For SrTiO3 (cubic perovskite), we search for the biaxial strain in the plane normal to [111] that gives an energy above the undeformed crystal of 3.2 meV/atom, within 0.8 meV/atom, using PBEsol as implemented in the unnamed code. We compute this quantity only at +0.5, +1, +1.5, +2 and +2.5 %.

At +0.5 %, the calculation yields 0.7 meV/atom. The value so far is too low. Since the energy rises as the crystal is deformed further, the next run uses +1 %, which gives 2.7 meV/atom. The result meets the tolerance, and no further runs are needed.